Using SIESTA with RPBE, several runs were made to find the biaxial strain in the (0001) plane at which Zr2CN (R-3m) has a mean nearest-neighbour distance of 2.3414 Å, allowing a difference of 0.0010 Å. No settings other than -1, -0.5, 0, +0.5 and +1 % can be used in the calculations.

The value at 0 %, the first setting tried, is 2.3357 Å. Because stretching a crystal usually moves its atoms apart, and the value at this point is too low, it makes sense to move to +0.5 %. This run gave 2.3416 Å. Since this lies within the tolerance, no further runs are needed. Interpolation between the runs gives about +0.483 % as the setting for exactly 2.3414 Å.